Progress report: searching crystals of two elements for a given Young's modulus

The question is which of 10 crystals of two elements has a Young's modulus of 198.7 GPa, within 5.0 GPa. I answer it by calculating the candidates one after another with MACE-MPA-0 in MACE 0.3.16. Here are the known values of the volume per atom for the candidates, taken from earlier calculations.

| candidate | structure | volume per atom (Å³) |
|---|---|---|
| ScAl2 | cubic Laves | 18.285 |
| V2Mo | cubic Laves | 14.196 |
| SrC2 | I4/mmm | 18.917 |
| NbAl5 | R-3c | 15.859 |
| FeCo3 | C2/c | 11.242 |
| GeSn9 | R3m | 34.492 |
| CsP2 | cubic Laves | 24.227 |
| CuAu7 | C2/m | 17.453 |
| GaAs | zinc blende | 23.628 |
| SiGe3 | P-4m2 | 22.440 |

Earlier results for crystals of two elements show that those with a larger volume per atom mostly have a lower Young's modulus, and I used this to guide my choice.

1. The first candidate is NbAl5, with a Young's modulus of 188.0 GPa.
2. The value is below the target. I therefore chose V2Mo, with its smaller volume per atom of 14.196 Å³, and got 197.0 GPa.

This crystal is the one that matches the target of 198.7 GPa, so the search is complete.